At which pressure does the density of ZnSnB4 (Pmmm) reach 6.21 g/cm³, within 0.03 g/cm³? PBEsol calculations in GPAW 26.7.0 answer this. No setting other than 0, 4, 8 and 16 GPa can be run.

Run one, at 0 GPa: 6.04 g/cm³. It is known that pressure raises the density. The value so far is too low, so the search continues with 4 GPa, which yields 6.22 g/cm³. The result lies close enough to 6.21 g/cm³, within the tolerance, and the search is complete.